We look for a crystal among 11 crystals that contain lead with an elastic constant C44 of 49 GPa, to within 2 GPa. Each candidate is calculated separately, using SevenNet-l3i5 in SevenNet 0.13.0. We start from the formation energy of the candidates, taken from earlier calculations and collected in the table below.

```
candidate                   formation energy (eV/atom)
RbPbBr3 (cubic perovskite)                      -1.337
Zr2SnPbO6 (P4/mmm)                              -2.321
HfTiPb2O6 (P4/mmm)                              -2.407
ZrHfPb2O6 (P4/mmm)                              -2.463
Pb2TeS (P4/mmm)                                 -0.402
HfTiPb2O6 (Fm-3m)                               -2.417
Na2InPb (F-43m)                                 -0.159
Pb3SeS2 (I4/mmm)                                -0.545
Al2PbC2 (P-3m1)                                  0.366
MgPbSb4O12 (P-31m)                              -1.570
GdAgPb (P6_3/mmc)                               -0.409
```

Earlier results for crystals that contain lead show that those with a higher formation energy mostly have a lower elastic constant C44. This guides which candidate to try next.

1. We start with Pb3SeS2, which gives 8 GPa.
2. Too low, so we choose a lower formation energy. The next candidate is Zr2SnPbO6 (-2.321 eV/atom), which gives 49 GPa.

That settles it after two runs: this crystal is the one we were looking for.